Among 14 crystals of space group I-4, the search is for a crystal with a minimum direct gap of 5.7 eV, within 0.2 eV, and the candidates are taken one by one and calculated with LDA using GPAW. For each of the candidates, the formation energy is known from previous calculations, as summarised in the table that follows.

| candidate | formation energy (eV/atom) |
|---|---|
| MgCdSn2P4 | -0.2029 |
| AlPO4 | -2.8837 |
| Al4Sb2AsP | -0.3263 |
| SiGeS4 | -0.5782 |
| Mg2SiSnN4 | -1.0144 |
| BPO4 | -2.6142 |
| Zr2SiGeO8 | -3.2201 |
| LiIn2AgS4 | -0.7661 |
| LiIn2AgSe4 | -0.6002 |
| AgAuHgSiS4 | -0.3474 |
| BPSe4 | -0.0612 |
| LiIn2AgTe4 | -0.3990 |
| Al2HgTe4 | -0.3585 |
| YInAg2S4 | -0.8596 |

Among crystals of space group I-4, a higher formation energy has mostly gone together with a smaller minimum direct gap in earlier results, which provides a guide for the search.

Starting with YInAg2S4, the calculation gives a minimum direct gap of 1.3 eV. With the value too low, the next choice is AlPO4, which has a lower formation energy of -2.8837 eV/atom and gives 5.7 eV. It follows that this is the crystal being looked for, found after two runs.